**Minimum direct gap of CaSiO3 (cubic perovskite) as a function of strain along [001] under uniaxial stress**

The aim is to set the strain along [001] under uniaxial stress so that CaSiO3 (cubic perovskite) reaches a minimum direct gap of 8.716 eV, to within 0.010 eV. Calculations with DD-RSH-CAM in VASP are used for this. Structural relaxation was done first, with HSE06, not with the method used for the values here. We can only run the calculations at -4.5, -3, -1.5 and 0 %.

The first run is at -3 %. It gives 8.623 eV. That is too low. One run cannot show which way to go, so we try a second setting, at 0 %. It gives 8.439 eV.

Fit a straight line to the last two points. It meets the target at about -4.5 %. So the next run is at -4.5 %, the nearest setting, and gives 8.713 eV. This is within the tolerance, so the search ends.